# Searching crystals that contain ruthenium for a target mean nearest-neighbour distance

Among 14 crystals that contain ruthenium, we seek one whose mean nearest-neighbour distance equals 2.32 Å within 0.02 Å. The mean nearest-neighbour distance is computed with r2SCAN in GPAW, for a single candidate per run. The table below lists the mean atomic mass of each candidate, which is already known.

\begin{tabular}{lr}
\hline
candidate & mean atomic mass (u) \\
\hline
Co3RuSi8 (Cmmm) & 41.9 \\
TiTaCo3Ru3 (P4mm) & 88.6 \\
TiRuCN (P6\_3mc) & 43.7 \\
CoRuMo2 (P3m1) & 88.0 \\
NbAlRu2 (P4/mmm) & 80.5 \\
Al6CuRu2 (C2/m) & 47.5 \\
PtRu (CsCl type) & 148.1 \\
LiTaRu2 (Heusler) & 97.5 \\
Ti3TaNb4Ru8 (P4mm) & 94.0 \\
RuMoN2 (R-3m) & 56.3 \\
RuWCN (P3m1) & 77.7 \\
Al3GaRu2 (C2) & 58.8 \\
PtRu2W (Amm2) & 145.3 \\
TiRu2Mo (P4/mmm) & 86.5 \\
\hline
\end{tabular}

To guide the choice, we rely on a trend seen in earlier results for crystals that contain ruthenium: where the mean atomic mass is higher, the mean nearest-neighbour distance is mostly larger as well. The first candidate is LiTaRu2. Its mean nearest-neighbour distance comes out as 2.64 Å. The result is above the target. We therefore choose a candidate with a lower mean atomic mass, namely Al3GaRu2 (58.8 u), and obtain 2.57 Å. Since we are above the target, we move to a lower mean atomic mass. Co3RuSi8, at 41.9 u, gives 2.31 Å. The search is complete: this is the crystal we were after, found after three runs.